The aim here is to find the biaxial strain in the (100) plane at which AlGaIn2N4 (Cm) has a band gap of 1.80 eV, to within 0.01 eV. The runs were done with HSE06@PBE in GPAW. Structures were relaxed with PBEsol first, and the properties were then calculated on those fixed structures with a different method. Bear in mind that we can only look at -1, -0.5, 0, +0.5 and +1 %, since those are the settings for which runs can be done here.

A first calculation at +0.5 % yields 1.84 eV. The value is above the target. With only one point the direction is not yet known, so we tried -0.5 % next and got 1.94 eV.

From the last two runs, a linear estimate places the target at about +0.90 %. At +1 %, the closest available setting, the result is 1.80 eV. The search is finished: the result lies within the tolerance, reached in three runs.